**Strain along [0001] under uniaxial stress as a means of setting the minimum optical phonon frequency of Si3N4 (P6_3/m)**

At which strain along [0001] under uniaxial stress does the minimum optical phonon frequency of Si3N4 (P6_3/m) reach 169.9 cm⁻¹, within 0.4 cm⁻¹? This was determined by PBEsol calculations in the unnamed plane-wave code. Runs can be carried out at -2, -1, 0, +1 and +2 % and at no other settings.

The first run, at 0 %, gives 173.9 cm⁻¹.

As the value exceeds the target and the direction is not yet known, the next run is placed at -1 %. It gives 175.9 cm⁻¹.

Fitting a straight line to the two most recent points suggests about +2.0 %. The closest setting that can be used is +2 %, where the result is 169.8 cm⁻¹.

The value 169.8 cm⁻¹ obtained at +2 % satisfies the target, so no further runs are required.